To identify which of 14 crystals that contain niobium had a minimum direct gap of 0.91 eV within 0.10 eV, the candidates were calculated individually with r2SCAN in VASP 6.6.1.

Values of the formation energy for each candidate were available from earlier calculations and are listed in the following table.

```
candidate              formation energy (eV/atom)
YNbO4 (P2_1/c)                              -3.41
LuNbPb2O6 (P4/mmm)                          -2.42
Ba3Nb2PbO9 (P6_3/mmc)                       -2.92
YNbO4 (I-4m2)                               -3.38
Ba3SrNb2O9 (P6_3/mmc)                       -3.22
Li7NbAs4 (C2/c)                             -0.85
LuYTaNbO8 (P2)                              -3.54
NbInO4 (I-4m2)                              -2.47
Ta2Nb4S15 (Cm)                              -0.86
NbO2 (I4_1/a)                               -2.85
K3TaNb2O9 (P4/mmm)                          -2.86
LaNbS4 (C2/c)                               -1.62
ScNbPb2O6 (Amm2)                            -2.56
NbAlO4 (I-4m2)                              -3.07
```

For crystals that contain niobium, previous results indicated that the formation energy and the minimum direct gap mostly moved in opposite directions, those with a higher formation energy having a smaller minimum direct gap. This informed the selection.

The first calculation, for LuYTaNbO8, yielded 4.22 eV.

As the value exceeded the target, the next candidate was Ta2Nb4S15, whose formation energy was higher at -0.86 eV/atom. The result was 0.71 eV.

Being too low, the result led to the choice of LaNbS4, a crystal with a lower formation energy of -1.62 eV/atom, which yielded 0.85 eV.

This crystal satisfied the requirement of 0.91 eV, and the search closed after three runs.